Work function as a selection criterion for films that contain selenium

From a set of 13 films that contain selenium, a crystal with a work function of 4.78 eV is sought, with a tolerance of 0.06 eV. The work function is computed for one candidate at a time using PBEsol in Quantum ESPRESSO. Values of the mean nearest-neighbour distance from earlier calculations are available for each candidate and are shown in the table below.

<table>
<tr><th>candidate</th><th>crystal structure</th><th>film</th><th>mean nearest-neighbour distance (Å)</th></tr>
<tr><td>Pb5SeS4(11-20)</td><td>R-3m</td><td>6.3 Å</td><td>2.744</td></tr>
<tr><td>MnSe(10-10)</td><td>NiAs type</td><td>9.8 Å</td><td>2.580</td></tr>
<tr><td>LaSe(110)</td><td>rock salt</td><td>12.8 Å</td><td>2.959</td></tr>
<tr><td>CuSe2(001)</td><td>Pa-3</td><td>9.1 Å</td><td>2.404</td></tr>
<tr><td>Cr3Te2Se(10-10)</td><td>–</td><td>10 Å, Se at the surface</td><td>2.710</td></tr>
<tr><td>Pb3Se2S(001)</td><td>Immm</td><td>6.4 Å</td><td>2.920</td></tr>
<tr><td>PdTeSe(11-20)</td><td>P3m1</td><td>9.8 Å</td><td>2.510</td></tr>
<tr><td>ScSe(001)</td><td>rock salt</td><td>5.4 Å</td><td>2.683</td></tr>
<tr><td>Sb4Te3Se3(010)</td><td>C2/m</td><td>6.2 Å</td><td>2.748</td></tr>
<tr><td>PtTeSe(11-20)</td><td>P3m1</td><td>5.9 Å</td><td>2.511</td></tr>
<tr><td>PdSe(11-20)</td><td>NiAs type</td><td>5.7 Å</td><td>2.512</td></tr>
<tr><td>KNi2Se2(101)</td><td>I4/mmm</td><td>11.1 Å</td><td>2.480</td></tr>
<tr><td>Ti9Se2(010)</td><td>Pbam</td><td>23.0 Å</td><td>2.625</td></tr>
</table>

In earlier results for films that contain selenium, those with a larger mean nearest-neighbour distance have mostly shown a smaller work function. The search makes use of this relation when selecting candidates.

The first candidate is PdSe(11-20), whose work function comes out as 4.95 eV.

As the result is too high, a candidate with a larger mean nearest-neighbour distance is taken next. For MnSe(10-10) (2.580 Å), the calculation gives 4.79 eV.

This crystal meets the criterion, and no further candidates need to be examined.